For LiYPCl (R3m) I look for the biaxial strain in the (0001) plane that brings the mean nearest-neighbour distance to 2.6527 Å, give or take 0.0020 Å, using PBE+D3(BJ) in VASP 6.6.1. My calculations are restricted to 0, +0.75, +1.5 and +2.25 %, so the answer has to come from those runs.

At 0 % the first run gives 2.6429 Å. The last result is too low, and stretching a crystal usually moves its atoms apart. I therefore chose +0.75 % as the next setting. Result: 2.6528 Å. That is inside the tolerance, and I need no further runs.